Locating, among crystals of two elements, a crystal of given volume per atom

Which of 10 crystals of two elements reaches a volume per atom of 32.53 Å³, within 0.70 Å³? To answer this, I computed the volume per atom of one candidate at a time with PBE in the unnamed plane-wave code. For all candidates the mean atomic mass is available beforehand. I list it in the following table.

| candidate | mean atomic mass (u) |
|---|---|
| WGe5 (F-43m) | 91.17 |
| Ba3Bi2 (P-4m2) | 165.99 |
| KRh (P6/mmm) | 71.00 |
| SnTe2 (Cmmm) | 124.64 |
| TiCo2 (P6/mmm) | 55.24 |
| NbAs (I4_1md) | 83.91 |
| Sn2Se (P4/mmm) | 105.46 |
| TlAs2 (fluorite) | 118.07 |
| GdSn (CsCl type) | 137.98 |
| CdSe (R3m) | 95.69 |

Earlier results for crystals of two elements show that those with a higher mean atomic mass mostly have a larger volume per atom. I used this trend to guide the choice of candidates. I began with CdSe and found a volume per atom of 29.75 Å³. The value falls short of the target. I therefore chose a candidate with a higher mean atomic mass, namely Sn2Se (105.46 u), and obtained 32.26 Å³. This matches the target of 32.53 Å³ within the tolerance, so the search ended here after two runs.